Which biaxial strain in the (0001) plane gives the target density for ZrCrCN (R3m)

I searched for the biaxial strain in the (0001) plane that gave ZrCrCN (R3m) a density of 6.858 g/cm³ within 0.007 g/cm³, calculating each setting with PBEsol in Quantum ESPRESSO. The calculations could only be run at -1.5, -1, -0.5 and 0 %.

At 0 %, the first result was 6.761 g/cm³.

Since stretching a crystal usually lowers its density and the current value was too low, the next run went to -1 %. That run gave 6.854 g/cm³. With that run inside the tolerance, the search was complete after two runs.